**Finding a crystal with a given substitution energy among germanium-doped crystals that contain silicon**

We search 11 germanium-doped crystals that contain silicon for a crystal whose substitution energy is -0.755 eV to within 0.060 eV. Each candidate is calculated separately with PBEsol, using GPAW 26.7.0. The following table collects the change in volume per atom of the candidates, as obtained in earlier calculations.

```
candidate,crystal structure,defect,change in volume (%)
ZrCuSiAs,P4/nmm,"Ge-doped, cell of 32 atoms",-0.20
TiSi2,Cmcm,"Ge-doped, cell of 30 atoms",0.61
Si5Sn,Fmm2,"Ge-doped, cell of 36 atoms",0.35
V6GaSi,Pm-3,"Ge-doped, cell of 32 atoms",-0.17
RuSi,CsCl type,"Ge-doped, cell of 32 atoms",0.58
ZnSiAsP,Cc,"Ge-doped, cell of 32 atoms",0.63
ZnAg2SiO4,Pc,"Ge-doped, cell of 32 atoms",1.60
SiP2,Pa-3,"Ge-doped, cell of 24 atoms",1.44
SiSn,zinc blende,"Ge-doped, cell of 32 atoms",-1.35
Li15Si4,I-43d,"Ge-doped, cell of 38 atoms",0.28
MnAlCoSi,F-43m,"Ge-doped, cell of 32 atoms",0.72
```

For germanium-doped crystals that contain silicon, earlier results suggest that the substitution energy is mostly higher where the change in volume per atom is larger. We use this as a guide. The first candidate is Ge-doped RuSi, and its substitution energy comes out as 0.844 eV. Because the last result is too high, the next choice is Ge-doped V6GaSi, a crystal with a smaller change in volume per atom (-0.17 %). It gives -0.784 eV. With this result inside the tolerance, the search stops here, after two runs.